This section determines the biaxial strain in the (110) plane at which ScB12 (Fm-3m) has a mean nearest-neighbour distance of 1.763 Å, to within 0.001 Å, using PET-MAD-S 1.6 calculations in UPET. I could run the calculations only at the following settings: -2.25, -1.5, -0.75 and 0 %.

The starting point was 0 %, where the value came out as 1.771 Å.

It is known that stretching a crystal usually moves its atoms apart. Because the current value was too high, this pointed to -1.5 % as the next setting, and the run there gave 1.754 Å.

The last two runs, joined by a straight line, point to about -0.71 %. I therefore calculated at -0.75 % and obtained 1.763 Å.

With this value inside the tolerance, I ended the search, having made three runs.

The complete sequence of runs is given below.

| strain (%) | mean nearest-neighbour distance (Å) |
|---|---|
| 0 | 1.771 |
| -1.5 | 1.754 |
| -0.75 | 1.763 |